At what strain along [100] under uniaxial stress does GaS (Pnnm) have a band gap of 1.675 eV, within 0.006 eV? Calculations with PBEsol+D3(BJ) in PySCF answer this. The crystal structures had been relaxed with r2SCAN before these calculations. Of all possible settings, only -1, 0, +1 and +2 % are covered by calculations.

The first run, at 0 %, gives 1.687 eV. The result exceeds the target. To find the direction, a second run follows at +1 % and yields 1.655 eV. The target of 1.675 eV lies between the results for the neighbouring settings 0 % and +1 %, but neither result is within the tolerance. The closest is 0 %, with 1.687 eV. A straight line between the two results reaches the target at about +0.4 %.